# Search for the biaxial strain in the (0001) plane that gives MoS2 (P6_3/mmc) a target minimum direct gap

For MoS2 (P6_3/mmc), the biaxial strain in the (0001) plane is varied until the minimum direct gap equals 3.00 eV within 0.03 eV. All runs use r2SCAN0 in VASP. Relaxation of the structures was done earlier, with PBE+D3(BJ), a different method. Runs are restricted to the settings -2, -1, 0, +1 and +2 %.

A first run at −2 % gives 3.41 eV. The result from the first run, made at one end of the settings, is too high. The search is thus confined to one side, and −1 % follows. The value obtained is 3.27 eV. A linear estimate from the last two runs puts the target near +0.9 %. The closest setting available is +1 %, which gives 2.99 eV. This result lies within the tolerance, so no further runs are needed. Total: three runs.